It is to be determined at which biaxial strain in the (001) plane the volume per atom of NiPdRh4S8 (F-43m) is 17.173 Å³, with a tolerance of 0.030 Å³. PBE calculations in Quantum ESPRESSO are used for this. Calculations can be carried out only at the following settings: -2.4, -1.2, 0, +1.2 and +2.4 %.

A first run was made at 0 %, giving 17.045 Å³. With the value so far being too low, the search is moved towards +2.4 %, because stretching a crystal usually gives it more volume. This run gives 17.309 Å³. According to a straight line through the last two points, the target lies at about +1.2 %. A run at the nearest setting, +1.2 %, yielded 17.190 Å³. The value is accepted, since it falls within the tolerance of the target. The search ends after three runs.